The search covers 11 crystals that contain indium, and ends when a candidate with an effective electron mass of 0.32 mₑ, within 0.01 mₑ, is found. Each WC calculation is done in SIESTA. Earlier calculations give the following band gap for the candidates:

```
candidate   structure  band gap (eV)
ZnAlInO4          R3m           1.88
ScInSiGeO7         P1           3.17
Y2AlInN4         P3m1           1.13
In5AsP4         I-4m2           0.41
Zn2AlInO5    P6_3/mmc           1.71
Sc3InN4         Pm-3m           0.42
AlGaIn2O6          R3           1.92
In4SiO8          C2/m           0.93
RbInS2         I4/mcm           2.13
Rb2KInF6        Fm-3m           5.39
Zn2Al3InO8       R-3m           2.76
```

The choice is guided by earlier results for crystals that contain indium: in these, the effective electron mass is mostly larger where the band gap is larger.

First, AlGaIn2O6 is calculated: 0.22 mₑ. This is too low, so a crystal with a larger band gap is tried next: Zn2Al3InO8, whose band gap is 2.76 eV. It gives 0.29 mₑ. The last two results, joined by a straight line, reach the target at a band gap of approximately 3.12 eV. The next candidate is therefore ScInSiGeO7 (3.17 eV), giving 0.42 mₑ. The search ended without a match. Going by the results so far and the rule that guided the search, the wanted crystal should have a band gap between 2.76 eV and 3.17 eV, but none of the untried candidates falls within that range. The closest result was that of Zn2Al3InO8, at 0.29 mₑ.